### Adjusting the share of Si replaced by Hf to reach a set density in SiO2 (rutile)

To establish the share of Si replaced by Hf that gives SiO2 (rutile) a density of 8.98 g/cm³ (tolerance 0.20 g/cm³), a series of r2SCAN calculations was performed with the unnamed code. Runs are available at 0, 25, 50, 75 and 100 % and at no other settings.

The search started at 100 %, where the value obtained was 9.27 g/cm³.

An extreme setting was used for the first run, and its value exceeded the target. The remaining candidates therefore all lay to one side of it. Moving to 75 % gave 8.47 g/cm³.

No setting met the tolerance. The target of 8.98 g/cm³ lies between the results for 75 % and 100 %, which are neighbouring settings, but neither result is close enough. The nearer of the two is 100 %, with 9.27 g/cm³, and linear interpolation between them places the target at about 91 %.